Which of 12 crystals of space group P-4m2 has a band gap of 1.1 eV, to within 0.1 eV? To answer this, the band gap is calculated candidate by candidate with AM05, using SIESTA. The table below gives the known mean atomic mass of all candidates.

\begin{tabular}{lr}
\hline
candidate & mean atomic mass (u) \\
\hline
GaBP2 & 36 \\
GaAlN2 & 31 \\
SiGe2Pb & 95 \\
GaAlAs2 & 62 \\
AlInAs2 & 73 \\
HfGeO4 & 53 \\
ScInN2 & 47 \\
CdHgS2 & 94 \\
GaAlP2 & 40 \\
Ge3Sn & 84 \\
GaInAs2 & 84 \\
Ga2BiAs & 106 \\
\hline
\end{tabular}

Since earlier results for crystals of space group P-4m2 show a smaller band gap mostly accompanying a higher mean atomic mass, this relation serves as a guide in the search.

The first candidate is SiGe2Pb, for which the band gap comes out as 0.0 eV. Since the result lies below the target, we turn to a crystal with a lower mean atomic mass, namely GaAlAs2 at 62 u. It gives 1.1 eV. The crystal therefore matches the target within the tolerance and is the one the search was looking for.